### Finding a crystal with a chosen substitution energy among germanium-doped crystals

This section searches 11 germanium-doped crystals for a substitution energy of -1.63 eV within 0.20 eV. Each candidate is calculated in turn with r2SCAN+rVV10 in the unnamed code. Previous calculations already determine the change in volume per atom for every candidate, which the table summarises.

| candidate | crystal structure | defect | change in volume (%) |
|---|---|---|---|
| Sb2Te2Se | R-3m | Ge-doped, cell of 35 atoms | -1.402 |
| Sr4SnO6 | R-3c | Ge-doped, cell of 44 atoms | -1.475 |
| Zn2GaNO2 | Cmc2_1 | Ge-doped, cell of 36 atoms | 0.748 |
| MgSe | zinc blende | Ge-doped, cell of 54 atoms | 0.716 |
| PbO2 | Pa-3 | Ge-doped, cell of 48 atoms | -2.503 |
| InAgO2 | R-3m | Ge-doped, cell of 28 atoms | -2.181 |
| ZrS2 | CdI2 type | Ge-doped, cell of 27 atoms | -0.323 |
| ScGa2InO6 | R3 | Ge-doped, cell of 40 atoms | -0.223 |
| In2O3 | R-3c | Ge-doped, cell of 40 atoms | -0.947 |
| Fe | fcc | Ge-doped, cell of 27 atoms | -0.399 |
| Ca2SnO4 | Pbam | Ge-doped, cell of 56 atoms | -1.198 |

Earlier results for germanium-doped crystals show that those with a larger change in volume per atom mostly have a higher substitution energy. This guides the choice of candidates. The first candidate is Ge-doped ZrS2, and its substitution energy comes out as 4.51 eV. The result is too high. A smaller change in volume per atom points to Ge-doped InAgO2, with -2.181 %, and the calculation gives 0.58 eV. Since the result is too high, the next candidate has a smaller change in volume per atom. We choose Ge-doped PbO2 (-2.503 %) and obtain -1.65 eV. The value lies within the tolerance, so this is the crystal in question and no further candidates need checking.